This section determines the strain along [11-20] under uniaxial stress for which Si7C (P3m1) attains a volume per atom of 17.86 Å³, to within 0.02 Å³, using PBE calculations in GPAW. It should be kept in mind that the runs are restricted to the settings -1.6, -0.8, 0, +0.8 and +1.6 %.

The search begins at +1.6 %, where the result is 18.10 Å³. Stretching a crystal usually gives it more volume, as is known from physics. With the current value too high, this fixes the side on which the next setting lies, and +0.8 % was therefore run. Its result was 18.03 Å³.

By a linear estimate from the two most recent runs, the target lies at about −1.14 %. The calculation at the nearest available setting, −0.8 %, gives 17.87 Å³. This is close enough to the target to end the search, which took three runs in total.